## Screening crystals that contain indium for a chosen maximum zone-centre phonon frequency without LO shift

With MACE-MPA-0 in MACE 0.3.16, the maximum zone-centre phonon frequency without LO shift of 10 crystals that contain indium is calculated in turn to find one within 10.0 cm⁻¹ of 334.5 cm⁻¹. The mean atomic mass of each candidate is already known:

```
candidate     structure  mean atomic mass (u)
GaIn3Sb3P          Pmm2                101.30
Y2ScInN4             Cm                 49.20
TiAlIn2SbAs3         Cm                 81.38
In6AsP5            P3m1                 76.56
InAsO4             Cmmm                 42.29
Sc6In2O           Fm-3m                 57.26
GaIn3P4              Cm                 67.26
YSc2In2N5          C2/m                 47.85
GaIn4Sb5            R3m                113.78
CaInAgSe3            Cm                 83.28
```

In earlier results for crystals that contain indium, mean atomic mass and maximum zone-centre phonon frequency without LO shift mostly move in opposite directions, a higher mean atomic mass coming with lower values of maximum zone-centre phonon frequency without LO shift. The next candidate is chosen accordingly.

The first candidate is GaIn3Sb3P, with a maximum zone-centre phonon frequency without LO shift of 278.2 cm⁻¹. That is too low, so a crystal with a lower mean atomic mass comes next: CaInAgSe3, with 83.28 u. It gives 208.8 cm⁻¹. Moving to CaInAgSe3 took the result away from the target, so the mean atomic mass is only a rough guide. The search goes on. Since the value is too low, Sc6In2O is tried next for its lower mean atomic mass of 57.26 u. It gives 345.5 cm⁻¹. By a straight line through the last two points, the target lies at a mean atomic mass near 59.35 u. The closest candidate left, GaIn3P4 at 67.26 u, yields 330.8 cm⁻¹. This is the crystal that was looked for, and the search ends.